### Locating a crystal with a set ionisation energy among films that contain phosphorus

Which of 10 films that contain phosphorus has an ionisation energy of 5.675 eV, within 0.030 eV? The ionisation energy is calculated with PBE in Quantum ESPRESSO, one candidate at a time. The table gives the mean nearest-neighbour distance of every candidate from earlier calculations.

| candidate | crystal structure | film | mean nearest-neighbour distance (Å) |
|---|---|---|---|
| AlIn2As2P(010) | Cm | 8.4 Å | 2.47 |
| B4PN3(010) | Cm | 4.1 Å | 1.56 |
| In4SbAsP2(010) | Cm | 10.9 Å | 2.61 |
| Al4AsP3(11-20) | R3m | 7.9 Å | 2.36 |
| AlGa4P5(100) | Imm2 | 7.8 Å | 2.35 |
| AlP(10-10) | wurtzite | 13.5 Å | 2.35 |
| Al2InP3(100) | Cmc2_1 | 6.0 Å | 2.37 |
| In2AsP(11-20) | R3m | 6.4 Å | 2.59 |
| AlIn2AsP2(11-20) | P3m1 | 8.3 Å | 2.47 |
| AlGaInP3(11-20) | P3m1 | 6.0 Å | 2.39 |

For films that contain phosphorus, earlier results link a larger mean nearest-neighbour distance to a lower ionisation energy in most cases. The choice follows this rule.

For AlGaInP3(11-20), the first candidate, the ionisation energy is 5.484 eV.

The value falls short of the target, so the next candidate has a smaller mean nearest-neighbour distance. AlP(10-10), at 2.35 Å, gives 5.673 eV.

This is within the tolerance, and the search stops at this crystal after two runs.